Search over biaxial strain in the (10-10) plane for the target density of Ti2Ta2NbC5 (R3m)

At which biaxial strain in the (10-10) plane does the density of Ti2Ta2NbC5 (R3m) come to 9.42 g/cm³, within 0.01 g/cm³? Calculations with MACE-MPA-0 in MACE 0.3.16 answer this. The accessible settings are limited to -0.5, 0, +0.5 and +1 %.

The first run, at 0 %, gives 9.36 g/cm³.
Stretching a crystal usually lowers its density. With the value too low, this points to -0.5 % as the next setting. Result: 9.42 g/cm³.
The result meets the target of 9.42 g/cm³ within tolerance. The search ends after two runs.